In this example we search among 12 crystals that contain nickel. The goal is a formation energy of -0.33 eV/atom, within 0.03 eV/atom. We run PBEsol calculations in VASP, one candidate after another. Here are the candidates with their mean atomic mass. These values are known in advance.

| candidate | structure | mean atomic mass (u) |
|---|---|---|
| Ga2NiSe2S2 | C2 | 60.03 |
| Al4NiIr2Ru | Cmmm | 81.52 |
| AlGaNi2Cu2Ru2 | P4mm | 67.92 |
| TiTaAl4Ni2 | Pmm2 | 56.77 |
| CoNi2B3 | C2/m | 34.79 |
| Fe7Ni2W | Amm2 | 69.21 |
| Ni7Si4 | P-6m2 | 47.56 |
| Fe2Ni2PdPt3 | Pmm2 | 115.09 |
| NiPO3 | R3m | 27.53 |
| In2NiAu | P3m1 | 121.33 |
| Mn2Fe3Ni7 | Fmmm | 57.36 |
| Ni4CuAgSn2 | P4/mmm | 80.45 |

For crystals that contain nickel, a higher mean atomic mass mostly goes with a higher formation energy. Earlier results show this. It helps us pick the next candidate. Our first choice is Fe7Ni2W. For it we obtain 0.03 eV/atom. This result is too high. So we pick a crystal with a lower mean atomic mass. We choose CoNi2B3, whose mean atomic mass is 34.79 u. It gives -0.36 eV/atom. This is the crystal we were looking for. The search stops here.